Calculations with PBEsol, performed in VASP, are used to determine the biaxial strain in the (0001) plane at which the in-plane stress of Ta4VN5 (P-6m2) equals 6.732 GPa to within 1.000 GPa. Within this study, a crystal can be evaluated at -1.6, -0.8, +0.8 and +1.6 % only.

At -1.6 %, the initial calculation yields -13.822 GPa.

So far the value is too low. It is known that more stretching needs more tensile stress. The search therefore moves to +0.8 %, and the result is 6.287 GPa.

The result lies within the tolerance, so the search is concluded.